At what pressure does the lattice parameter c of GaBP2 (P3m1) come to 5.849 Å, within 0.004 Å? Calculations with PET-MAD-S 1.6 in UPET 0.3.1 will settle this. We should keep in mind that runs can only be made at the following settings: 0, 1.5, 3 and 6 GPa.

The first calculation is done at 0 GPa. It gives 5.920 Å. The value so far is too high. Since pressure usually shortens the lattice parameters, the next setting should lie on the side this indicates, and so we take 1.5 GPa, which gives 5.900 Å. Treating the last two runs as lying on a straight line, the target falls at about 5.3 GPa. At 6 GPa, the nearest available setting, we find 5.848 Å. That lies within the tolerance of the target, so the search ends here.